Target volume per atom for Zn3Cd4Te7 (Imm2): search over biaxial strain in the (001) plane

This search targets a volume per atom of 32.797 Å³, within 0.030 Å³, for Zn3Cd4Te7 (Imm2), varying the biaxial strain in the (001) plane. All runs use PBE in VASP 6.6.1. Calculations are available only at the following settings: -2.4, -1.6, -0.8 and 0 %.

A first calculation at 0 % gives 33.241 Å³. It is known that stretching a crystal usually gives it more volume. As the value was too high, the search moved to -0.8 %, and the result was 33.025 Å³. Linear estimation from the last two runs places the target near -1.64 %. The closest available setting, -1.6 %, gives 32.806 Å³. This lies within the tolerance of the target value, and the search ends here.